Among 10 crystals that contain aluminium, which reaches a volume per atom of 13.84 Å³ to within 0.30 Å³? MACE calculations with MACE-MPA-0, one candidate at a time, will tell. The table gives the known mean atomic mass of every candidate.

| candidate | structure | mean atomic mass (u) |
|---|---|---|
| SrZrAl2O6 | I-42m | 33 |
| CsAlSO | Pmm2 | 52 |
| Al5Ni2Cu2Ir | Cm | 57 |
| MgHfAl2O6 | R32 | 35 |
| Mn2AlGaIn2 | P4mm | 73 |
| AlCo3 | P-3m1 | 51 |
| Al4Ag | R-3m | 43 |
| AlInO3 | Cm | 38 |
| ScAl3O6 | R3 | 22 |
| Al2Ni6BiSb | Pmm2 | 74 |

The mean atomic mass serves as a guide here, since earlier results for crystals that contain aluminium show that a higher mean atomic mass mostly comes with a larger volume per atom.

The first candidate is Mn2AlGaIn2, with a volume per atom of 18.04 Å³.

The value exceeds the target, so the next candidate has a lower mean atomic mass. Al5Ni2Cu2Ir, at 57 u, gives 14.04 Å³.

That is the crystal sought. Search complete after two runs.